## Among crystals that contain zinc, one crystal with the wanted formation energy

Which of 12 crystals that contain zinc has a formation energy of -1.9744 eV/atom, within 0.0700 eV/atom? The formation energy is calculated with r2SCAN+rVV10 in the unnamed code, one candidate at a time. Previous calculations have established the volume per atom of all the candidates, which are summarised in the table below.

```json
[
  {"candidate": "Mg2Zn3CdO6", "structure": "R3", "volume per atom (Å³)": 12.338},
  {"candidate": "CaZnSn2O4", "structure": "P4mm", "volume per atom (Å³)": 14.759},
  {"candidate": "ZnCoS2", "structure": "P-4m2", "volume per atom (Å³)": 18.816},
  {"candidate": "Li2Nb2ZnO7", "structure": "I4/mmm", "volume per atom (Å³)": 11.329},
  {"candidate": "ZnSnS2", "structure": "P-6m2", "volume per atom (Å³)": 27.238},
  {"candidate": "Mg3ZnO4", "structure": "Pm-3m", "volume per atom (Å³)": 9.344},
  {"candidate": "Zn2TeSe", "structure": "P3m1", "volume per atom (Å³)": 25.259},
  {"candidate": "Zn2AlAgTe4", "structure": "I-42m", "volume per atom (Å³)": 29.164},
  {"candidate": "ZnIn2SnO6", "structure": "R3", "volume per atom (Å³)": 11.938},
  {"candidate": "ZnBe3Te2SeS", "structure": "Cm", "volume per atom (Å³)": 20.225},
  {"candidate": "Sr2CaZn2Sb2O8", "structure": "I4/mmm", "volume per atom (Å³)": 14.232},
  {"candidate": "ZrZnN2", "structure": "P3m1", "volume per atom (Å³)": 12.193}
]
```

For crystals that contain zinc, earlier work suggests a general tendency: where the volume per atom is larger, the formation energy is mostly higher as well. The search makes use of this.

1. Beginning with Mg3ZnO4, the formation energy is found to be -2.6679 eV/atom.
2. The result falls short of the target, and the search turns to a larger volume per atom. The choice is CaZnSn2O4, at 14.759 Å³, which yields -1.7779 eV/atom.
3. The target should lie near a volume per atom of 13.563 Å³, by a straight line through the last two results. Sr2CaZn2Sb2O8 has 14.232 Å³, the nearest value left. The calculation gives -1.9567 eV/atom.

The result identifies this crystal as the one sought, which concludes the search.